This search looks for a crystal with an ionisation energy of 7.8 eV, within 0.1 eV, among 15 films that contain oxygen. Each candidate in turn gets an SCAN calculation in VASP. A relaxation with PBEsol precedes these calculations and supplies the crystal structures. Earlier calculations provide the following values of the band gap for the candidates.

| candidate | crystal structure | film | band gap (eV) |
|---|---|---|---|
| Ti3SeO5(001) | – | 14 Å, Se at the surface | 1.90 |
| Bi2SO2(100) | I4/mmm | 7.6 Å | 1.82 |
| MgSnO3(0001) | R-3 | 18.8 Å | 3.47 |
| AlIn2Cu3O6(100) | C2/m | 21.1 Å | 0.44 |
| SnO2(0001) | P3_221 | 8.3 Å | 2.17 |
| SiO2(100) | P4_12_12 | 10.0 Å | 2.70 |
| Cd2SnO4(010) | – | 10 Å, Cd at the surface | 1.06 |
| La3Ga3Se2O7(100) | – | 8 Å, Se at the surface | 1.48 |
| Mg2ZnO3(10-10) | P-3m1 | 10.4 Å | 0.32 |
| ZnBeO2(110) | I-42d | 9.0 Å | 3.24 |
| HfTiO4(110) | I4_1md | 4.7 Å | 4.24 |
| MgO(001) | rock salt | 10.5 Å | 4.22 |
| TaAlTeO3(001) | – | 10 Å, Te at the surface | 0.23 |
| Pt3S2O(101) | – | 9 Å, O at the surface | 0.48 |
| Ta2O5(010) | Cmmm | 19.5 Å | 1.27 |

The search draws on earlier results for films that contain oxygen, which show that a larger band gap mostly comes with a higher ionisation energy.

The search begins with AlIn2Cu3O6(100). Its ionisation energy comes out at 5.9 eV. Too low, so we turn to SiO2(100), whose band gap of 2.70 eV is larger. It gives 7.8 eV. With this result, the crystal matches the target, and the search finishes.